Exercise: at which biaxial strain in the (001) plane does the density of Ni6SiGe (P4/mmm) reach 8.741 g/cm³, within 0.020 g/cm³? Calculations with PET-OMat-S in UPET answer this. The available settings are limited to -3.6, -2.4, -1.2 and 0 %.

Start at 0 %: the result is 8.522 g/cm³. Because stretching a crystal usually lowers its density, a result that is too low calls for -1.2 % next. It gives 8.621 g/cm³. A linear estimate gives about -2.7 %. The nearest setting that can be run is -2.4 %. It gives 8.731 g/cm³. Close enough to 8.741 g/cm³, within the tolerance. Done.

All runs described above appear in the table below, in the sequence in which they were carried out.

| strain (%) | density (g/cm³) |
|---|---|
| 0 | 8.522 |
| -1.2 | 8.621 |
| -2.4 | 8.731 |